This section searches 9 crystals of space group Pmn2_1 for a crystal with a band gap of 2.006 eV, allowing a deviation of 0.080 eV. Calculations with r2SCAN in GPAW 26.7.0 are carried out for one candidate after another. The crystal structures were relaxed beforehand with a different method, PBEsol. The following table gives the known mean atomic mass of every candidate.

```
candidate  mean atomic mass (u)
CdPbTe2                     144
Al2SbAs                      63
ZrPtSi2                      86
ScVGaAs                      60
AlBN2                        16
Si2GeC                       35
TiPdSi2                      53
RbNaLi2O2                    26
AlGaS3                       39
```

Earlier results for crystals of space group Pmn2_1 indicate that the mean atomic mass and the band gap mostly move in opposite directions. Candidates with a higher mean atomic mass are therefore expected to have a smaller band gap.

The calculation for ScVGaAs, the first candidate, gives 0.000 eV. The result lies below the target, so the search turns to AlBN2, whose mean atomic mass of 16 u is lower. Its calculated value is 4.779 eV. A straight line fitted to the previous two results reaches the target at a mean atomic mass of about 42 u. Of those not yet calculated, AlGaS3 (39 u) comes nearest and yields 1.988 eV. This is close enough to the target of 2.006 eV, and the search among the crystals ends here.